## Selecting from crystals that contain aluminium by volume per atom

Which of 16 crystals that contain aluminium has a volume per atom of 12.17 Å³, to within 0.60 Å³? We calculate the volume per atom with MACE-MPA-0 in MACE, one candidate at a time.

The table below gives the known mean atomic mass of each candidate.

```
candidate           mean atomic mass (u)
Al2Ga2Pd7 (P-6m2)                     85
Al2Ga3Bi2Sb3 (R3m)                   105
AlGa2InAs4 (Cm)                       73
La4AlCuO8 (C2/m)                      55
Zr6AlSnC2 (Fm-3m)                     72
Sc3AlN4 (P2/c)                        27
AlIn2RuO6 (R-3)                       45
La2AlRuO6 (P4/mmm)                    50
Al4NiCu (P4/mmm)                      38
MnAlCu2 (Heusler)                     52
Al2Ni (C2/c)                          38
Al3Ni2Cu (P4mm)                       44
Al3Ag (Cmmm)                          47
Nb2AlGa5 (Cmmm)                       70
Al2Co (P2/m)                          38
AlAgAu (R3m)                         111
```

The choice is guided by what earlier results show for crystals that contain aluminium, namely that a higher mean atomic mass mostly comes with a larger volume per atom. For the first candidate, Zr6AlSnC2, the calculation gives 18.68 Å³. The value exceeds the target, so we turn to a crystal with a lower mean atomic mass. For Al3Ni2Cu, at 44 u, the result is 12.58 Å³. So this crystal is the answer, matching 12.17 Å³ closely enough.